Which pressure gives SrO (CsCl type) the wanted mean nearest-neighbour distance

To find the pressure at which the mean nearest-neighbour distance of SrO (CsCl type) is 2.62 Å, within 0.01 Å, I ran a series of calculations with r2SCAN in VASP 6.6.1. I should add that I can only run the calculations at 0, 5, 10, 15 and 20 GPa and at nothing in between.

At 20 GPa, the first calculation came out at 2.57 Å. The value so far was too low, and since pressure usually brings the atoms closer together, the next setting had to lie on the side that corrects this. I chose 15 GPa, which gave 2.59 Å. This was in the right direction but still short, so I continued to 5 GPa and got 2.65 Å. On a straight line through the previous two points the target falls at about 10.0 GPa. Taking the nearest setting, 10 GPa, gave 2.62 Å. Since this lies within the tolerance, the search was complete after four runs.

For reference, the table below lists every run from above in the order it was done.

| pressure (GPa) | mean nearest-neighbour distance (Å) |
|---|---|
| 20 | 2.57 |
| 15 | 2.59 |
| 5 | 2.65 |
| 10 | 2.62 |